**Pressure required for a target minimum direct gap in ScInSi2O7 (C2)**

The pressure at which the minimum direct gap of ScInSi2O7 (C2) reaches 6.156 eV, within 0.020 eV, is sought by calculations with mBJ in VASP 6.6.1. Structural relaxation had been carried out separately, with PBEsol, prior to these calculations. Calculations can be carried out at 0, 3, 6 and 12 GPa and at no other settings.

At 0 GPa, a value of 5.801 eV is obtained in the first run. The first run was made at one end of the available settings, and its value was too low. Only settings on one side remain, so 6 GPa was run next. It gave 6.002 eV. A straight-line estimate through the last two points gives about 10.6 GPa. The nearest available setting is 12 GPa, and it yields 6.149 eV. This lies within the tolerance of the target, and the search is stopped here.